## Screening crystals of space group P3m1 that contain nitrogen by elastic constant C13

Which of 9 crystals of space group P3m1 that contain nitrogen gives an elastic constant C13 of 102 GPa? We accept results within 2 GPa. Calculations use PBE in VASP, one candidate at a time.

We already have formation energies for all candidates from earlier calculations. They are listed below.

| candidate | formation energy (eV/atom) |
|---|---|
| MgSnN2 | −0.24 |
| HgSiBiN | 0.48 |
| HgSiPN | 0.16 |
| YInN2 | −0.71 |
| ScAl3In2N6 | −0.84 |
| Al2Ga2PN3 | −0.65 |
| HgSiAsN | 0.22 |
| HgSiSbN | 0.37 |
| Al3P2N | −0.59 |

Among crystals of space group P3m1 that contain nitrogen, a higher formation energy mostly goes with a lower elastic constant C13. This comes from earlier results. It helps us pick the next candidate. Candidate 1 is MgSnN2. It gives 63 GPa. Below target. The next choice is YInN2, with a lower formation energy of −0.71 eV/atom. Its result is 87 GPa. Too low. We move to a lower formation energy and try ScAl3In2N6 (−0.84 eV/atom). The result is 102 GPa. This crystal meets the target of 102 GPa within the tolerance. We stop here, after three runs.